# Finding the pressure that gives AlCuPtRh (F-43m) a target volume per atom

I look for the pressure that gives AlCuPtRh (F-43m) a volume per atom of 14.196 Å³, within 0.040 Å³. Method: PBE, run in CP2K 2026.2. My choice is limited to 0, 3, 6 and 9 GPa.

The first run, at 6 GPa, gives 13.861 Å³.

So far the result is too low. I know that pressure lowers the volume per atom. That points to 3 GPa, and there I got 14.066 Å³.

From a straight line through the last two runs: about 1.1 GPa. Next run at 0 GPa, the closest I can use. Result: 14.289 Å³.

The search ends without a match. 0 GPa and 3 GPa are neighbouring settings whose results bracket 14.196 Å³, yet both miss the tolerance. I keep 0 GPa as the closest, at 14.289 Å³. Interpolating linearly, 14.196 Å³ would be reached at about 1.3 GPa.